## Picking a crystal with a set effective electron mass from crystals of space group R-3c that contain oxygen

Calculations with PBEsol, run in Quantum ESPRESSO 7.5, are made one candidate at a time to find which of 10 crystals of space group R-3c that contain oxygen reaches an effective electron mass of 0.494 mₑ, within 0.070 mₑ.

The table lists the minimum direct gap of each candidate, taken from earlier calculations.

```
candidate  minimum direct gap (eV)
CaCO3                         5.14
MgSiO3                        3.81
ScAlO3                        3.98
TaAgO3                        1.88
CdCO3                         3.68
Sc2O3                         4.31
YAlO3                         5.11
LiNO3                         3.42
Ga2O3                         2.95
Cs6Br4O                       2.06
```

Earlier results indicate that, for crystals of space group R-3c that contain oxygen, the effective electron mass is mostly larger where the minimum direct gap is larger. The choice of candidates follows this pattern.

1. We start with CdCO3, which gives 0.584 mₑ.
2. The result lies above the target. The next candidate therefore has a smaller minimum direct gap: LiNO3, at 3.42 eV, which gives 3.674 mₑ.
3. Contrary to the rule of thumb, LiNO3 took the value further from the target. The minimum direct gap is clearly not all that counts, and the search continues. To bring the value down, the search moves to a smaller minimum direct gap. With 1.88 eV, TaAgO3 is chosen, and it gives 0.458 mₑ.

After three runs, the answer is TaAgO3, whose value of 0.458 mₑ agrees with the target of 0.494 mₑ.